To find which of 11 crystals that contain calcium has a formation energy of -0.822 eV/atom within 0.100 eV/atom, we run BLYP calculations in SIESTA, one candidate at a time.

For guidance, the table below gives the known mean atomic mass of every candidate.

```
candidate	structure	mean atomic mass (u)
SrCaCo2O4	P4/mmm	39
Ca2ZnPt	Amm2	85
Ca2Mg2CdCuS6	P31m	41
Ca2LaNbO6	P4/mmm	41
CaHf2PbO6	Pmm2	70
Ca2ScNbO6	P4/mmm	31
CaZrBi2	R-3m	137
Ca2HfSnO6	Amm2	47
SrCa3Hg2Sn2	P-4m2	106
CaZrP2	R-3m	48
CaZn5O6	Cm	39
```

Looking at earlier results for crystals that contain calcium, a higher mean atomic mass usually comes with a higher formation energy. The search makes use of this.

The first candidate is Ca2HfSnO6, with a formation energy of -2.793 eV/atom. That is too low, so we turn to a crystal with a higher mean atomic mass: CaZrBi2, whose mean atomic mass is 137 u. It gives -0.617 eV/atom. The last result is too high, which points to a crystal with a lower mean atomic mass. For SrCa3Hg2Sn2, with 106 u, we get -0.703 eV/atom. A straight line through the last two results puts the target at a mean atomic mass of about 63 u. Of the remaining candidates, CaHf2PbO6 (70 u) comes closest, and it gives -3.127 eV/atom. Since the result is below the target, the next candidate should have a higher mean atomic mass. We pick Ca2ZnPt (85 u), which gives -0.874 eV/atom. This is the crystal we were looking for, so the search stops here.